The question was which of 11 crystals of two elements came to a maximum zone-centre phonon frequency without LO shift of 375 cm⁻¹, within 10 cm⁻¹. Candidates were calculated one after the other with PBE+D2 in Quantum ESPRESSO 7.5. Listed below is the mean atomic mass of each candidate, known in advance.

| candidate | structure | mean atomic mass (u) |
|---|---|---|
| MgO | rock salt | 20.2 |
| Li2Se | antifluorite | 31.0 |
| TiN | rock salt | 30.9 |
| Rb2Te | antifluorite | 99.5 |
| Rb2S | antifluorite | 67.7 |
| AlN | rock salt | 20.5 |
| Mg4N | Pm-3m | 22.2 |
| ZrN | rock salt | 52.6 |
| NiGe | CsCl type | 65.7 |
| GaP | wurtzite | 50.3 |
| Si5Ge3 | P-43m | 44.8 |

Among crystals of two elements, a higher mean atomic mass had mostly gone with a lower maximum zone-centre phonon frequency without LO shift in earlier results. The search was steered by this.

Started with AlN, which gave 461 cm⁻¹. To bring the value down toward the target, a higher mean atomic mass was tried: Li2Se, at 31.0 u, which gave 371 cm⁻¹. The value fell within the tolerance, so the search ended with this crystal.